In this example, the strain along [100] under uniaxial stress is sought at which the density of states near the Fermi level of HfCoNi2Si4 (Pm) reaches 0.418 states/eV per atom, within 0.004 states/eV per atom. The question is answered by calculations with PBEsol in VASP. Calculations can be run only at the following settings: -2, -1, 0, +1 and +2 %.

The search is started at 0 %, where 0.457 states/eV per atom is obtained.

Since the value is too high and the right direction is not yet known, a second run is made at +1 %. This gives 0.436 states/eV per atom.

From the last two runs, a straight line gives about +1.9 % for the target. The closest available setting, +2 %, is chosen, and 0.416 states/eV per atom is found.

The difference from the target, 0.418 states/eV per atom, is now within the tolerance, so the search can be ended.

For reference, every run made so far is given below, in order.

```
strain (%)  DOS within 0.2 eV of the Fermi level (states/eV per atom)
0                                                               0.457
1                                                               0.436
2                                                               0.416
```